Finding the biaxial strain in the (0001) plane that gives SrMnO3 (P6_3/mmc) a chosen density

Which biaxial strain in the (0001) plane gives SrMnO3 (P6_3/mmc) a density of 5.14 g/cm³, within 0.02 g/cm³? This is found by calculation, with CHGNet 0.3.0 in the chgnet package. The choice is restricted to -4.5, -3, -1.5 and 0 %.

First run at -3 %: the result is 5.37 g/cm³. 0 % is tried next because the value so far is too high and stretching a crystal usually lowers its density. The result is 5.15 g/cm³. This is close enough, and the search ends.